## Which of the crystals of three elements has the wanted maximum zone-centre phonon frequency without LO shift

There are 15 crystals of three elements to choose from. We want one whose maximum zone-centre phonon frequency without LO shift is 155.91 cm⁻¹, to within 20.00 cm⁻¹. The maximum zone-centre phonon frequency without LO shift is calculated for each candidate in turn, with SevenNet 0.13.0 at the SevenNet-0 level.

Earlier calculations give the mean nearest-neighbour distance of each candidate. The table below lists them.

<table>
<tr><th>candidate</th><th>mean nearest-neighbour distance (Å)</th></tr>
<tr><td>LiGaF4 (R-3m)</td><td>1.98</td></tr>
<tr><td>VMnSb2 (P-3m1)</td><td>2.74</td></tr>
<tr><td>Mg3HgS4 (Cm)</td><td>2.48</td></tr>
<tr><td>Al3SbAs2 (Cm)</td><td>2.51</td></tr>
<tr><td>In3Ag5O4 (Pm)</td><td>2.14</td></tr>
<tr><td>MoTeO6 (P4/mmm)</td><td>1.91</td></tr>
<tr><td>YGa2N3 (Immm)</td><td>2.14</td></tr>
<tr><td>Sc4AgPb (P-6m2)</td><td>2.96</td></tr>
<tr><td>Fe2Ni5Pd (Pmmm)</td><td>2.49</td></tr>
<tr><td>PtW3Si5 (Imm2)</td><td>2.52</td></tr>
<tr><td>AgAu3Pd2 (C2/m)</td><td>2.87</td></tr>
<tr><td>Hf2TiC3 (I4/mmm)</td><td>2.24</td></tr>
<tr><td>Fe2Co3Cu3 (P4mm)</td><td>2.43</td></tr>
<tr><td>Si2CO6 (C222)</td><td>1.49</td></tr>
<tr><td>HfMoO4 (P2_1/c)</td><td>2.05</td></tr>
</table>

We pick candidates using earlier results for crystals of three elements. In that group, a larger mean nearest-neighbour distance mostly means a lower maximum zone-centre phonon frequency without LO shift. The search begins with YGa2N3, which gives 536.78 cm⁻¹. Above target. The next choice is VMnSb2, with a larger mean nearest-neighbour distance of 2.74 Å. Its result is 225.69 cm⁻¹. Drawing a straight line through the last two results gives a mean nearest-neighbour distance of about 2.87 Å. We pick AgAu3Pd2, whose mean nearest-neighbour distance of 2.87 Å is closest. It gives 151.94 cm⁻¹. This crystal meets the target of 155.91 cm⁻¹ within the tolerance. We stop here, after three runs.